We want a crystal with a band gap of 0.813 eV, to within 0.030 eV, from a list of 10 crystals of space group P6_3mc. The calculations, with PBE in FLEUR, go one candidate at a time. Before these calculations, each structure was relaxed with another method, PBEsol.

The mean atomic mass needs no new calculation, since it is known for every candidate. Here it is.

```
candidate,mean atomic mass (u)
LiBeSb,46
AlGa2As3,65
ZnHgS2,83
HfC,95
TiC,30
YAgSn,105
TiSiC2,25
MgHgS2,72
HgTe,164
BeAgSb,80
```

In earlier results for crystals of space group P6_3mc, the mean atomic mass and the band gap have mostly moved in opposite directions, so that a higher mean atomic mass meant a smaller band gap. The search follows this trend.

1. First in line is TiSiC2, with a result of 1.003 eV.
2. The result is above the target. Turning to a crystal with a higher mean atomic mass, we pick LiBeSb (46 u) and get 0.816 eV.

This result is within the tolerance, and so this crystal is the answer to the search.